The volume per atom of Ge3N4 (P6_3/m) is to be brought to 12.848 Å³, within 0.050 Å³, by choosing the biaxial strain in the (0001) plane. The calculations use UPET with PET-OMat-S. Calculations can be done at -1.2, 0, +1.2 and +2.4 % and at no other setting.

The first value, obtained at 0 %, is 12.703 Å³. It is known that stretching a crystal usually gives it more volume. With the current value too low, the search continues at +2.4 %, which yields 13.206 Å³.

A straight line through the two latest results crosses the target near +0.7 %. The closest available setting is +1.2 %, and it yields 12.950 Å³. The neighbouring settings 0 % and +1.2 % give results on either side of 12.848 Å³, but neither lies within the tolerance. The closer of the two is +1.2 %, with 12.950 Å³. A straight line between the two results reaches 12.848 Å³ at about +0.7 %.